## Identification of a crystal with the required volume per atom among crystals of space group P4/mbm

Which of 14 crystals of space group P4/mbm has a volume per atom of 20.11 Å³, within 0.40 Å³? Candidates are calculated one after another with PBE in VASP. Known values of the mean atomic mass for all candidates are as follows.

| candidate | mean atomic mass (u) |
|---|---|
| LaIn2Fe4Ni5 | 73.78 |
| Zn2Ni5B2As | 52.08 |
| Ho2Zr7Co2Ge4 | 91.79 |
| SrNbO3 | 45.70 |
| Ta2MnB2 | 87.69 |
| Ti9Co2P4 | 44.84 |
| TmNi9Sn2 | 77.88 |
| LiTaO3 | 47.18 |
| Sr2RuSnO6 | 49.10 |
| CeB2C2 | 37.15 |
| Cr3Ag4RuB2 | 71.02 |
| Mg2BeCo5B2 | 37.39 |
| Zr9Fe2Sb4 | 94.65 |
| InCo2Ge6 | 74.27 |

Among crystals of space group P4/mbm, a higher mean atomic mass has mostly been found together with a larger volume per atom in earlier calculations, and the search is guided accordingly.

The search starts with Ti9Co2P4, for which 14.47 Å³ is obtained.

Too low. A higher mean atomic mass is chosen next, that of TmNi9Sn2 (77.88 u), which yields 13.50 Å³.

The value for TmNi9Sn2 departs from the target despite the rule of thumb, indicating that the mean atomic mass is not decisive by itself. The search proceeds. Since the value is too low, Zr9Fe2Sb4 is calculated next for its higher mean atomic mass of 94.65 u. The result is 21.37 Å³.

A straight line through the last two points meets the target at a mean atomic mass of about 91.97 u. The nearest remaining crystal is Ho2Zr7Co2Ge4 (91.79 u), which gives 20.14 Å³.

The crystal sought is thus identified after four runs.